This entry searches 8 crystals of space group Cm that contain tellurium for a shear modulus of 16.1 GPa, allowing a deviation of 0.3 GPa. Each candidate is calculated separately with Stillinger-Weber in LAMMPS 22 Jul 2025.

For each of the candidates, the volume per atom is already known from previous calculations and is shown below.

```
candidate      volume per atom (Å³)
Zn2Cd3Te2Se2S                  27.2
ZnHg3Te4                       32.3
ZnCdHg2Te4                     32.3
Cd3Hg3Te3Se2S                  30.3
Cd4HgTeSe4                     28.9
Cd3Hg3Te3SeS2                  29.7
Cd5HgTe5S                      32.3
Zn3Cd3Te5S                     29.4
```

Among crystals of space group Cm that contain tellurium, a larger volume per atom has generally gone together with a lower shear modulus in earlier results, and the search makes use of this.

1. The search begins with Zn3Cd3Te5S. Its shear modulus is calculated to be 22.4 GPa.
2. Since the value is too high, ZnHg3Te4 is calculated next, its volume per atom (32.3 Å³) being larger. The result is 15.9 GPa.

This value agrees with the target of 16.1 GPa within the tolerance, so this crystal is the one sought.